I searched for the pressure that gives ZnNiSn2 (P-3m1) a lattice parameter a of 4.1037 Å, accepting a deviation of 0.0060 Å. All runs used r2SCAN with VASP 6.6.1. The available settings are limited to 0, 2.5, 5 and 7.5 GPa, so the answer has to be taken from among these.

At 0 GPa, the calculation gives 4.1859 Å. Because pressure usually shortens the lattice parameters, and the current value is too high, the appropriate next step is 5 GPa. The run there gives 4.1142 Å.

Still short of the target, though moving the right way. A run further along, at 7.5 GPa, gave 4.0848 Å. Between 5 GPa and 7.5 GPa, two adjacent settings, the result passes the target of 4.1037 Å, but neither lies within the tolerance. The search therefore concludes without a match. The nearest result is that of 5 GPa, at 4.1142 Å, and a straight line between the two results suggests the target would be reached at approximately 5.9 GPa.